Screening films that contain germanium for a given ionisation energy

Which of 12 films that contain germanium has an ionisation energy of 5.6 eV, within 0.1 eV? The ionisation energy is calculated with PBEsol in GPAW with local orbitals, one candidate at a time. Geometries come from a prior relaxation with r2SCAN. Earlier calculations supply the band gap for all candidates, which are listed here.

```
candidate	crystal structure	film	band gap (eV)
SiGe(110)	zinc blende	3.9 Å, H-capped	2.200
Sc2GeTe4(100)	I-4m2	8.7 Å	0.637
CdGeP2(110)	I-42d	4.0 Å	1.191
Ge5C(11-20)	P3m1	3.8 Å	0.404
SiGeSn2(11-20)	P3m1	8.4 Å, H-capped	0.982
GeSn(10-10)	wurtzite	11.2 Å, H-capped	0.422
Si2GeSnC2(11-20)	P3m1	3.5 Å	0.904
MgGeP2(110)	I-42d	4.1 Å	1.381
Si2Ge2SnC(11-20)	P3m1	3.8 Å	0.619
Ge6TeSe5(010)	Cm	5.9 Å	1.111
Ge2BiSbTe5(010)	Cm	6.1 Å	0.916
GeSn2Te2Se(11-20)	P3m1	8.5 Å	0.790
```

Among films that contain germanium, a larger band gap mostly goes with a higher ionisation energy, according to earlier results. The choice of candidate follows this. The search starts with Ge6TeSe5(010), which gives 5.2 eV. That lies below the target. Choosing a larger band gap leads to CdGeP2(110), at 1.191 eV, which gives 5.6 eV. This crystal is the one that was looked for, so the search ends here.